We sought, among 12 crystals of space group Imm2 that contain sulfur, a crystal with a formation energy of −0.640 eV/atom to within 0.020 eV/atom. Candidates were calculated one after another with PBEsol using Quantum ESPRESSO. For each candidate, the volume per atom is already available from earlier calculations and is given in the table below.

| candidate | volume per atom (Å³) |
|---|---|
| AlW2Mo2S8 | 17.3 |
| Hg3SeS2 | 26.6 |
| Zn3Hg2SeS4 | 22.1 |
| MgZn2Se2S | 22.4 |
| CsTlP2S6 | 26.8 |
| Cd3SeS2 | 25.9 |
| ZnCd2S3 | 22.8 |
| In2SeS2 | 26.5 |
| Zn2BeSe2S | 19.4 |
| Al2W2S5O3 | 14.9 |
| Zn3SeS2 | 20.2 |
| Al2SeS2 | 22.2 |

Among crystals of space group Imm2 that contain sulfur, a larger volume per atom has mostly been found together with a higher formation energy in earlier results, and the selection of candidates was guided accordingly.

The calculation for ZnCd2S3, taken first, gives −0.684 eV/atom.

To raise the result, we selected a crystal with a larger volume per atom: In2SeS2, at 26.5 Å³. Its calculation yields −0.519 eV/atom.

To lower the result, we selected a crystal with a smaller volume per atom: Cd3SeS2, at 25.9 Å³. Its calculation yields −0.601 eV/atom.

With the target set at −0.640 eV/atom, the search did not yield a matching crystal. The rule applied throughout, together with the results obtained, constrains the volume per atom of the wanted crystal to lie between 22.8 Å³ and 25.9 Å³. None of the candidates not yet examined falls in this window, and the best approximation remains Cd3SeS2, with −0.601 eV/atom.